**Finding the biaxial strain in the (111) plane that gives AlAs (zinc blende) a target density**

We want to find the biaxial strain in the (111) plane at which AlAs (zinc blende) has a density of 3.853 g/cm³, give or take 0.010 g/cm³. The runs use r2SCAN+D4 in the unnamed plane-wave code. The settings available for a run are -2, -1, 0, +1 and +2 %, and nothing in between.

At 0 %, the first calculation comes out at 3.734 g/cm³. Running -1 % next gives 3.791 g/cm³. This setting was chosen because the value was too low and stretching a crystal usually lowers its density. A linear estimate from the last two runs suggests -2.1 %. The nearest setting on offer is -2 %, and it gives 3.848 g/cm³. The result falls within the tolerance, which completes the search.

All runs are summarised in the following table, kept in the order in which they ran.

| strain (%) | density (g/cm³) |
|---|---|
| 0 | 3.734 |
| -1 | 3.791 |
| -2 | 3.848 |